## Volume per atom of LaS (rock salt) as a function of share of La replaced by Y

Target: a volume per atom of 22.6 Å³ (within 0.2 Å³) for LaS (rock salt). The share of La replaced by Y is varied and each setting is calculated with PBE in VASP. Calculations are available only at 0, 33.3, 66.7 and 100 %.

First run: 100 %, giving 21.1 Å³.

A value below the target at the end of the range leaves only one direction open. The run with 33.3 % comes next and gives 23.9 Å³.

A linear estimate through the last two points gives about 64 %, so the next run is at 66.7 %. It yields 22.5 Å³.

The result meets the target of 22.6 Å³ within the tolerance. The search is complete.